This example asks at which pressure the lattice parameter c of Ti2CN (R-3m) equals 14.692 Å, to within 0.009 Å. We answer it by calculations in UPET 0.3.1 with PET-OMat-S. Calculations are available only at the following settings: 0, 2.5, 5, 7.5 and 10 GPa.

A first run at 7.5 GPa yields 14.741 Å. The value so far is too high. Since pressure usually shortens the lattice parameters, the next setting should lie on the side this indicates, so we try 10 GPa. It gives 14.698 Å. This lies close enough to the target, and we stop here.